We seek, among 15 crystals that contain arsenic, one whose minimum direct gap is 3.87 eV within 0.06 eV, calculating the minimum direct gap of one candidate at a time with PBE+D3(BJ) in CP2K. Known in advance, the mean atomic mass of every candidate:

| candidate | mean atomic mass (u) |
|---|---|
| GaAlAs2 (Pm) | 61.64 |
| Ga4SbAs2P (I-42m) | 72.68 |
| GaInAsP (R3m) | 72.61 |
| Ga2AsP (Cm) | 61.34 |
| Al4SbAs2P (Cm) | 51.31 |
| CsAsH2O4 (P2_1) | 34.23 |
| Al2GaIn2As5 (R3m) | 72.79 |
| Al4As3P (P-4m2) | 45.46 |
| As2O3 (P-3m1) | 39.57 |
| SrZn2As2 (P-3m1) | 73.64 |
| AlInSbAs (Pmm2) | 84.62 |
| Ga5SbAs3P (Cm) | 72.61 |
| NaZnAs (P4/nmm) | 54.43 |
| AlB3As4 (P-6m2) | 44.89 |
| AlGaInAs3 (Cm) | 72.72 |

The choice is guided by earlier results for crystals that contain arsenic, in which those with a higher mean atomic mass mostly have a smaller minimum direct gap.

The first candidate is AlInSbAs. Its minimum direct gap: 0.19 eV.

Below the target, so the choice moves to a lower mean atomic mass. CsAsH2O4 (34.23 u) gives 3.89 eV.

The target is 3.87 eV, and this crystal meets it. Total: two runs.